We look for the biaxial strain in the (0001) plane that brings the volume per atom of GaInSbP (P3m1) to 27.33 Å³, with a tolerance of 0.03 Å³, using PBEsol calculations in VASP 6.6.1. The runs are restricted to -0.5, 0, +0.5 and +1 %, and no other settings can be used.

Starting at 0 %, we obtain 26.90 Å³. The value so far is too low. Since stretching a crystal usually gives it more volume, the next setting should be +0.5 %, which gives 27.10 Å³.

From a straight line through the two most recent points, the target lies near +1.07 %. At +1 %, the nearest available setting, the result is 27.32 Å³. This is within the tolerance, so the search stops here.